### Search among crystals of three elements for a set maximum zone-centre phonon frequency without LO shift

This memo tracks a search over 13 crystals of three elements. Target maximum zone-centre phonon frequency without LO shift: 404.3 cm⁻¹, within 20.0 cm⁻¹. Runs use PET-MAD-S 1.6 in UPET 0.3.1, one crystal at a time. The table lists the mean nearest-neighbour distance for each candidate, from earlier calculations.

| candidate | structure | mean nearest-neighbour distance (Å) |
|---|---|---|
| TaSiB2 | R-3m | 2.199 |
| TaNbB2 | P-6m2 | 2.225 |
| CdSiAs2 | P3m1 | 2.407 |
| ZrHfB2 | Pmc2_1 | 2.174 |
| In4Sb3P | Pmm2 | 2.699 |
| VMoSi2 | Pmmm | 2.514 |
| ScGaN2 | R-3m | 2.163 |
| La4BiSb | I4mm | 3.316 |
| Hf2Si3C5 | R3m | 1.935 |
| TaVRu2 | P4/mmm | 2.618 |
| W2MoN3 | P-62m | 2.178 |
| HgPtAs2 | R3m | 2.450 |
| Mg10AlTl | C2 | 3.096 |

In earlier results for crystals of three elements, mean nearest-neighbour distance and maximum zone-centre phonon frequency without LO shift mostly move in opposite directions. A larger mean nearest-neighbour distance points to a lower maximum zone-centre phonon frequency without LO shift. The next candidate is picked on that basis. Run 1 is Mg10AlTl. The maximum zone-centre phonon frequency without LO shift comes out at 269.6 cm⁻¹. The value falls short. A crystal with a smaller mean nearest-neighbour distance should help. In4Sb3P, at 2.699 Å, gives 289.4 cm⁻¹. Too low. We choose VMoSi2, with a smaller mean nearest-neighbour distance of 2.514 Å. It gives 411.9 cm⁻¹. This crystal fits the target 404.3 cm⁻¹. The search ends here, after three runs.